# Minimum direct gap of KTi2BiO6 (P4/mmm) as a function of pressure

To find the pressure that gives KTi2BiO6 (P4/mmm) a minimum direct gap of 2.317 eV (within 0.008 eV), we ran a series of PBE calculations in ABINIT 10.8.3. Before these calculations, all structures had been relaxed with PBEsol. Only the settings 0, 2.5, 5 and 10 GPa can be used here, so any value in between has to be judged from these runs.

The first run, at 0 GPa, gives 2.281 eV. We began at the edge of the range of settings, and the value fell short. The search can only continue on the remaining side, and the next candidate is 2.5 GPa, giving 2.322 eV. That meets the target within the tolerance, which ends the search after two runs.